The question is which of 8 crystals of space group R3m has an elastic constant C13 of 26.95 GPa, within 3.00 GPa. I calculated the elastic constant C13 one candidate at a time with MACE-MPA-0 in MACE.

For each candidate, the mean nearest-neighbour distance is known from earlier calculations and is shown below.

| candidate | mean nearest-neighbour distance (Å) |
|---|---|
| CsLuBr2Cl2 | 2.87 |
| Y2ScAlN4 | 2.28 |
| Ga2In3AsN4 | 2.14 |
| Zn6CuO7 | 2.00 |
| SrNb3C6 | 1.75 |
| Mg3GaInO6 | 1.99 |
| Al3GaIn3As7 | 2.53 |
| InAsO3 | 1.89 |

Among crystals of space group R3m, a larger mean nearest-neighbour distance has mostly gone with a lower elastic constant C13 in earlier results. I relied on that when picking candidates.

I began with SrNb3C6. Its elastic constant C13 comes out at 97.25 GPa. Since the value is too high, the next choice is CsLuBr2Cl2, whose mean nearest-neighbour distance is larger at 2.87 Å. The result is 15.39 GPa. To bring the value up, Al3GaIn3As7 is chosen for its smaller mean nearest-neighbour distance (2.53 Å). Result: 35.34 GPa. I'm wrapping this up after three runs without finding a suitable crystal. The results and the search rule both put the mean nearest-neighbour distance I need between 2.53 Å and 2.87 Å, with 26.95 GPa as the goal. Of the remaining candidates, none lies in that interval. The best I have is Al3GaIn3As7, which came out at 35.34 GPa.